Aim of this experiment: find, among 12 crystals that contain tin, one with an elastic constant C11 of 64 GPa (tolerance 10 GPa). Method: PET-OMat-S in UPET, one candidate after the other. Previous calculations provide the volume per atom of all candidates, and we summarise them in the table that follows.

| candidate | volume per atom (Å³) |
|---|---|
| SnC4 (R3m) | 9.5 |
| Cu2AuSn3 (P-3m1) | 20.8 |
| CoAgSn (I4/mmm) | 17.2 |
| TaSnS8 (P422) | 22.3 |
| HfGe2Sn (R3m) | 29.6 |
| Fe3SiSn (R3m) | 14.4 |
| Hf3Nb3SnSb (R3) | 20.2 |
| Hf2SiSnO8 (I-4m2) | 12.2 |
| InAu2PdSn (P3m1) | 21.6 |
| CaSnS3 (R3m) | 23.1 |
| In2CdSnP4 (I-42m) | 26.3 |
| SnO2 (fluorite) | 11.4 |

Among crystals that contain tin, a larger volume per atom mostly goes with a lower elastic constant C11, as earlier results show. We use this to choose which candidate to calculate.

The first calculation, for CoAgSn, gives 124 GPa.

Too high. The next candidate should have a larger volume per atom, so we take Cu2AuSn3, whose volume per atom is 20.8 Å³. Result: 101 GPa.

From a linear estimate through the two most recent results, the target should lie at a volume per atom of about 26.6 Å³. The next candidate is In2CdSnP4, with 26.3 Å³, and it gives 85 GPa.

That is too high, so a crystal with a larger volume per atom is next: HfGe2Sn, with a volume per atom of 29.6 Å³. It gives 64 GPa.

This crystal is therefore the one we were looking for, and the search ends after four runs.